**Finding the strain along [100] under uniaxial stress that gives TaCoIrRu (Pmmm) a chosen density**

This example asks at which strain along [100] under uniaxial stress the density of TaCoIrRu (Pmmm) equals 16.603 g/cm³, to within 0.006 g/cm³. We answer it by calculations in VASP with LDA. Calculations are available only at the following settings: -1.6, -0.8, 0, +0.8 and +1.6 %.

Our starting point is 0 %, which gives 16.543 g/cm³. The value so far is too low. Since stretching a crystal usually lowers its density, the next setting should lie on the side this indicates, so we try -1.6 %. It gives 16.604 g/cm³. With this, the target of 16.603 g/cm³ is met within the tolerance, and the search is complete.